A band gap to order: choosing from crystals with the zinc-blende structure

I had 12 crystals with the zinc-blende structure and wanted one with a band gap of 6.887 eV, give or take 0.070 eV. Using TPSS in VASP 6.6.1, I calculated the band gap for one candidate after another. Here is the mean atomic mass of each candidate, known in advance:

```
candidate  mean atomic mass (u)
ScN                          29
BeO                          13
PbTe                        167
SiC                          20
CdSe                         96
GaSb                         96
AlAs                         51
BAs                          43
CdTe                        120
GaN                          42
ZnSe                         72
ZnTe                         96
```

For crystals with the zinc-blende structure, earlier results show a clear tendency: a higher mean atomic mass mostly comes with a smaller band gap. I let this guide the choice.

First up is BAs, with a band gap of 1.188 eV. The value is too low, so the next candidate has a lower mean atomic mass: BeO, at 13 u, giving 6.840 eV. So this is the crystal the search was meant to find.